Selecting from crystals that contain niobium on the basis of density of states near the Fermi level

Which of 13 crystals that contain niobium has a density of states near the Fermi level of 1.868 states/eV per atom, within 0.010 states/eV per atom? To answer this, the density of states near the Fermi level is calculated candidate by candidate at the r2SCAN level using VASP. For each candidate, the mean nearest-neighbour distance is already available from earlier calculations and is reported below.

| candidate | structure | mean nearest-neighbour distance (Å) |
|---|---|---|
| Nb2GeAs | P6_3/mmc | 2.593 |
| ZrNb2 | cubic Laves | 2.933 |
| KSrNbPO6 | F-43m | 1.952 |
| NbAu | P4/nmm | 2.842 |
| Nb3Pt4 | I4/mmm | 2.726 |
| HfTiNbC3 | I4mm | 2.188 |
| HfNbCN | P-6m2 | 2.160 |
| Nb3CN2 | Immm | 2.173 |
| NbS | WC type | 2.523 |
| HfTi2Nb2N5 | R3m | 2.174 |
| Nb4V2C3 | C2/m | 2.121 |
| ZrHf2NbSi4 | Pmm2 | 2.660 |
| Hf4NbC3N2 | Imm2 | 2.250 |

In the case of crystals that contain niobium, earlier work shows that a larger mean nearest-neighbour distance is largely associated with a higher density of states near the Fermi level, and the search is steered accordingly.

We begin with NbS, for which the density of states near the Fermi level is 0.599 states/eV per atom. As this falls short of the target, a crystal with a larger mean nearest-neighbour distance is chosen next: ZrNb2, with 2.933 Å, which gives 1.868 states/eV per atom. The target is reproduced within the tolerance, and this crystal is accordingly selected.